ZnAlGaSe4 (I-4): maximum zone-centre phonon frequency without LO shift against pressure

The target is a maximum zone-centre phonon frequency without LO shift of 375.6 cm⁻¹ for ZnAlGaSe4 (I-4), within 0.8 cm⁻¹. The setting to vary is the pressure. Each run uses r2SCAN in the unnamed plane-wave code. The choice of setting is limited to 0, 0.5, 1 and 2 GPa.

The first run is at 0 GPa. It gives 367.2 cm⁻¹.

The first run sat at an end of the range. Its value was too low. So only the settings on one side are left. We try 0.5 GPa next and get 371.2 cm⁻¹.

A linear estimate from the last two runs gives about 1.05 GPa. The closest setting we can use is 1 GPa. The result is 375.1 cm⁻¹.

The value lies within the tolerance, so we stop.

For reference, the table below shows each run in turn.

```
pressure (GPa)  max. phonon at Γ, no LO shift (cm⁻¹)
0                                              367.2
0.5                                            371.2
1                                              375.1
```